# Searching crystals of space group P4/mbm for a chosen elastic constant C13

Task: among 11 crystals of space group P4/mbm, find one whose elastic constant C13 is 105 GPa, within 3 GPa. The elastic constant C13 comes from PET-OMat-S calculations in UPET, done one at a time. Previous calculations provide the mean nearest-neighbour distance for all candidates:

| candidate | mean nearest-neighbour distance (Å) |
|---|---|
| Hf3Ga2 | 2.6965 |
| Sc2Ag2Sn | 2.8612 |
| Lu2Pd2Sn | 2.8520 |
| Pr2SnPb2 | 3.1653 |
| Ti2PtSi2 | 2.4702 |
| Ti2IrSi2 | 2.4726 |
| Ga3Ge2 | 2.7232 |
| Y2TiGe2 | 2.7872 |
| Ti2PdSi2 | 2.4648 |
| La2Ni2Sn | 2.8121 |
| Lu2AgGe2 | 2.7179 |

In crystals of space group P4/mbm, as earlier results show, the elastic constant C13 mostly falls as the mean nearest-neighbour distance rises: a larger mean nearest-neighbour distance goes with a lower elastic constant C13. This guides the search.

The first candidate is Y2TiGe2. Its elastic constant C13 comes out as 59 GPa. The value lies below the target, so the next candidate needs a smaller mean nearest-neighbour distance. Ti2PdSi2, with 2.4648 Å, gives 103 GPa. The result meets the target value 105 GPa. This crystal is the one sought, found after two runs.